The question: which of 10 crystals that contain lead has a Young's modulus of 230.00 GPa, within 8.00 GPa? The Young's modulus is calculated with PBEsol in SIESTA 5.4.2, for one candidate at a time. The table shows the formation energy for every candidate, taken from earlier calculations.

```
candidate,structure,formation energy (eV/atom)
PbSbAsO6,P312,-1.346
Pb2SeS,R-3m,-0.623
LaPb3,Cu3Au type,-0.464
SnPb3Te4,Pm-3m,-0.374
HfPbO3,cubic perovskite,-2.665
Zn3PbS4,Pm-3m,-0.419
KPbBr3,cubic perovskite,-1.397
ZrHfPb2O6,P4/mmm,-2.619
KPb2,cubic Laves,-0.194
MgPbSeS,R3m,-0.981
```

We use a rule from earlier results for crystals that contain lead. A higher formation energy usually comes with a lower Young's modulus. This guides the choice.

1. Start with HfPbO3. The calculated Young's modulus is 247.75 GPa.
2. That is too high. So we pick a crystal with a higher formation energy: ZrHfPb2O6, whose formation energy is −2.619 eV/atom. It gives 229.29 GPa.

That is the crystal we wanted. It took two runs.